Finding a crystal with a wanted basal-plane Drude plasma energy among crystals that contain tungsten

The task is to find which of 9 crystals that contain tungsten comes to a basal-plane Drude plasma energy of 6.0 eV, allowing 0.1 eV. The candidates are calculated with PBEsol in VASP, one at a time.

The table below lists the volume per atom of each candidate, taken from earlier calculations.

```json
[
  {"candidate": "W3Mo (P4/mmm)", "volume per atom (Å³)": 15.6},
  {"candidate": "WMoSi (R3m)", "volume per atom (Å³)": 14.8},
  {"candidate": "TaWMoP3 (R3)", "volume per atom (Å³)": 14.6},
  {"candidate": "AlWCO (P3m1)", "volume per atom (Å³)": 11.6},
  {"candidate": "TaWMo (I4mm)", "volume per atom (Å³)": 16.1},
  {"candidate": "AlWCN (P3m1)", "volume per atom (Å³)": 11.8},
  {"candidate": "CoRu2W (P4/mmm)", "volume per atom (Å³)": 13.1},
  {"candidate": "HfWMo2N2 (P4mm)", "volume per atom (Å³)": 12.3},
  {"candidate": "TaW3 (P4/mmm)", "volume per atom (Å³)": 16.1}
]
```

Earlier results for crystals that contain tungsten show that those with a larger volume per atom mostly also have a higher basal-plane Drude plasma energy. This was used to guide the choice of candidates. For the first candidate, TaWMoP3, the calculated basal-plane Drude plasma energy is 4.3 eV. This is too low, so the next candidate has a larger volume per atom: TaWMo, with 16.1 Å³. It gives 7.2 eV. A straight line through the two latest results points to a volume per atom near 15.5 Å³. The remaining candidate closest to this is W3Mo (15.6 Å³). The calculation yields 7.7 eV. The result for W3Mo moved away from the target, against the rule of thumb, so the volume per atom is not all that counts. The search goes on from here. Since the result is above the target, a crystal with a smaller volume per atom is chosen next. This is WMoSi, whose volume per atom is 14.8 Å³, and it gives 6.0 eV. This is within the tolerance of the target, so this crystal is the one that was looked for.